Calculations with PBE in VASP 6.6.1 are used to find the share of Cd replaced by Zn at which CdS (wurtzite) has a band gap of 1.348 eV, to within 0.050 eV. No settings other than 0, 33.3, 66.7, 83.3 and 100 % were considered in the runs.

Starting at 0 %, a value of 1.106 eV is obtained.

Since the value at the extreme setting was already too low, the search is limited to the settings on one side. 66.7 % is tried next and gives 1.660 eV.

A straight line through the last two runs reaches the target at about 29 %. The nearest available setting, 33.3 %, gives 1.343 eV.

The target of 1.348 eV is met within the tolerance, and the search is stopped.